We search for the biaxial strain in the (110) plane that brings the mean nearest-neighbour distance of YTaGa3Ag3 (P-4m2) to 2.8356 Å ± 0.0010 Å. All runs use PBEsol in GPAW. Runs are possible only at 0, +0.5, +1 and +1.5 %.

The first run, at +1.5 %, gives 2.8401 Å.
The value so far is too high. Since stretching a crystal usually moves its atoms apart, the next setting is +0.5 %. It gives 2.8334 Å.
A linear estimate from the last two runs puts the target near +0.83 %. We run at +1 %, the closest setting, and get 2.8391 Å.
Between +0.5 % and +1 % there is no further setting to try. Their results enclose 2.8356 Å, yet neither is within the tolerance. The closer one is +0.5 %, at 2.8334 Å. A linear estimate places the target near +0.69 %.